**Finding the biaxial strain in the (10-10) plane that gives CoCu (WC type) the wanted mean nearest-neighbour distance**

The aim is to find the biaxial strain in the (10-10) plane at which CoCu (WC type) reaches a mean nearest-neighbour distance of 2.443 Å, to within 0.001 Å. We use PBEsol calculations, run in GPAW. The settings we can compute are limited to 0, +0.75, +1.5 and +2.25 %.

Our first run is at 0 % and gives 2.461 Å. A first run at the outermost setting gave a value that was too high. The only way to go from there is toward the other end, so we tried +0.75 % next and got 2.454 Å. The linear estimate from the last two runs is about +1.93 %. The nearest setting we can use is +2.25 %, and it gives 2.443 Å. That is within the tolerance, so the search stops here.